Calculations with rVV10 in VASP 6.6.1 are used to find, among 10 crystals of space group R-3, a crystal whose band gap equals 0.677 eV to within 0.030 eV. Only one candidate is calculated at a time. The candidates are listed below together with their formation energy, taken from earlier calculations.

\begin{tabular}{lr}
\hline
candidate & formation energy (eV/atom) \\
\hline
Li2ReCl6 & -1.329 \\
CrSiTe3 & -0.115 \\
ZnSiSe3 & -0.307 \\
MgAsSe3 & -0.471 \\
Ag2ReCl6 & -0.718 \\
SiBiTe3 & -0.157 \\
ZnGeSe3 & -0.232 \\
Na2ReCl6 & -1.336 \\
Au2ReCl6 & -0.487 \\
MgPSe3 & -0.577 \\
\hline
\end{tabular}

The choice of the next candidate was guided by earlier results for crystals of space group R-3, according to which the band gap mostly falls as the formation energy rises. The first candidate is CrSiTe3, for which a band gap of 0.497 eV is obtained. As the value falls short of the target, a candidate with a lower formation energy is chosen, namely ZnGeSe3 (−0.232 eV/atom), which yields 0.000 eV. Against the expected tendency, ZnGeSe3 gives a value further from the target, so the formation energy cannot be the sole criterion. Further calculations are performed. Since the value is too low, the search moves to a lower formation energy. For Ag2ReCl6, with −0.718 eV/atom, 0.666 eV is obtained. This is within the tolerance of the target, 0.677 eV, and this crystal is therefore identified as the one sought. The search ended after three runs.